Using PET-MAD-S 1.6 in UPET 0.3.1, we search for the biaxial strain in the (001) plane at which the mean nearest-neighbour distance of AlF3 (ReO3 type) comes to 1.8137 Å, allowing a deviation of 0.0020 Å. The calculations cover only the settings -2, -1, 0, +1 and +2 %.

The first run, at 0 %, gives 1.7994 Å.

So far the value is too low. Given that stretching a crystal usually moves its atoms apart, the search turns to +2 %, where the calculation yields 1.8133 Å.

The result is close enough to the target of 1.8137 Å, so no further run is needed.